## Search for the pressure that gives Ca2TiVO6 (P4/mmm) a target volume per atom

At which pressure does Ca2TiVO6 (P4/mmm) have a volume per atom of 10.815 Å³? A deviation of up to 0.020 Å³ is accepted. The search uses PBEsol calculations run in the unnamed plane-wave code. The set of accessible settings is limited to 0, 1.5, 3, 4.5 and 6 GPa.

A first run at 0 GPa gives 10.972 Å³. The current value is too high. It is known that pressure lowers the volume per atom. The next setting is chosen on that basis. The run uses 1.5 GPa. It gives 10.889 Å³.

The last two results define a straight line. It meets the target near 2.8 GPa. The next run is at 3 GPa, the nearest available setting, and gives 10.810 Å³. The target of 10.815 Å³ is met within the tolerance. The search stops here.